Among 14 crystals that contain gallium, one is sought whose formation energy equals −1.672 eV/atom to within 0.070 eV/atom. Calculations with SevenNet-l3i5+D3(BJ) in SevenNet are made for a single candidate at a time.

The mean nearest-neighbour distance of each candidate is known from earlier calculations and is listed below.

\begin{tabular}{lr}
\hline
candidate & mean nearest-neighbour distance (Å) \\
\hline
GaAgTeSe (I2\_12\_12\_1) & 2.55 \\
Sc2GaInN4 (P-42m) & 2.04 \\
Zn3GaInO6 (R3m) & 2.00 \\
Ga2InN3 (Cmc2\_1) & 1.99 \\
GaInO3 (Cmc2\_1) & 1.93 \\
GaIn3Se3S (Pm) & 2.53 \\
GaInSb2 (P3m1) & 2.70 \\
Al4Ga3InN8 (P1) & 1.92 \\
ScGaInN3 (Pm) & 2.03 \\
ScGaO3 (R3m) & 2.03 \\
GaIn5As6 (Cm) & 2.59 \\
Ga3In3Se4S2 (Cm) & 2.50 \\
ScGaCu2O4 (C2/m) & 1.89 \\
Ga3In5Te3Se5 (Cm) & 2.61 \\
\hline
\end{tabular}

Earlier results for crystals that contain gallium show that those with a larger mean nearest-neighbour distance mostly have a higher formation energy, and this guides the choice of candidates.

1. A first calculation, for GaIn5As6, returns −0.189 eV/atom.
2. With the value above the target, a candidate with a smaller mean nearest-neighbour distance is needed, and GaInO3 (1.93 Å) gives −1.717 eV/atom.

The result is within tolerance of the target, which identifies this as the crystal sought.